A screen of crystals of space group R-3m for a chosen volume per atom

Among 12 crystals of space group R-3m, we look for a volume per atom of 16.3 Å³, allowing a tolerance of 0.6 Å³. The volume per atom is computed with r2SCAN in the unnamed plane-wave code, one candidate at a time. The following table gives the mean atomic mass, which is known for all candidates.

```
candidate,mean atomic mass (u)
Sn2SeS,87
Nb2Mo3,95
ErTaC2,93
Zr2Nb3N5,53
HgPb3Se4,142
TaNiSi4,59
CaCoF6,27
Ti3Co4Pt,72
CoNiGe4,68
HfPbH6,49
Al2Ga2CoAu,75
Ba3P2O8,46
```

For crystals of space group R-3m, earlier results indicate that the volume per atom is mostly larger when the mean atomic mass is higher. The search makes use of this. We start with CaCoF6, which gives 11.7 Å³. The result lies below the target. Moving to a higher mean atomic mass, we calculate Zr2Nb3N5 (mean atomic mass 53 u) and find 11.2 Å³. Contrary to the rule of thumb, Zr2Nb3N5 takes the result further from the target. The mean atomic mass evidently does not decide alone, and we continue. Since the result is too low, the next candidate should have a higher mean atomic mass. We choose Al2Ga2CoAu, with 75 u, and obtain 16.6 Å³. This value agrees with the target of 16.3 Å³ within the tolerance, so this crystal is the one looked for.